This section searches 8 crystals of space group C2/m that contain rhenium for one with a maximum zone-centre phonon frequency without LO shift of 255 cm⁻¹, to within 8 cm⁻¹. Candidates are calculated one at a time with PET-OMat-S in UPET. The following table gives the mean atomic mass of each candidate, which is known beforehand.

\begin{tabular}{lr}
\hline
candidate & mean atomic mass (u) \\
\hline
Ni4ReMo & 86.16 \\
AlGaNi4Re2 & 87.99 \\
FeReB8 & 32.85 \\
Mn2Al6Cu3Re & 54.05 \\
Re2W5 & 184.52 \\
NbReSi4 & 65.24 \\
VReSi4 & 58.25 \\
Zr4V4ReW3 & 108.87 \\
\hline
\end{tabular}

The choice was guided by a trend seen in earlier results for crystals of space group C2/m that contain rhenium, namely that a higher mean atomic mass mostly comes with a lower maximum zone-centre phonon frequency without LO shift.

The first calculation is made for NbReSi4 and gives 418 cm⁻¹. As this is above the target, the next candidate is AlGaNi4Re2, whose mean atomic mass of 87.99 u is higher. Its calculation yields 333 cm⁻¹. By a linear estimate from the last two runs, the target lies at a mean atomic mass of about 108.87 u. The calculation for the nearest remaining candidate, Zr4V4ReW3 with 108.87 u, gives 316 cm⁻¹. A straight line through the last two results puts the target at a mean atomic mass of about 183.79 u. Of the remaining candidates, Re2W5 comes nearest, with 184.52 u, and it gives 207 cm⁻¹. Within the four runs that were made, no crystal reached the target. The remaining window for the mean atomic mass, bounded by 108.87 u below and 184.52 u above, follows from the results and from the rule that directed the search, and none of the untried candidates lies inside it. The nearest value obtained was that of Re2W5, 207 cm⁻¹.